Search over biaxial strain in its plane for a target band gap in BiSBr (single layer)

This entry tracks a search over biaxial strain in its plane for BiSBr (single layer). The target is a band gap of 1.625 eV within 0.008 eV, and each run uses PBE in CP2K. Of all possible settings, only -1.5, -0.75, 0, +0.75 and +1.5 % can be used in a run.

Starting point 0 % yields 1.605 eV. This falls short of the target, but a single result does not fix the direction, so the second calculation is placed at -0.75 %. It comes out at 1.647 eV. No setting meets the tolerance. -0.75 % and 0 % are neighbours and bracket 1.625 eV, yet both miss. The nearer one is 0 %, with 1.605 eV. Linear interpolation puts the target at roughly -0.36 %.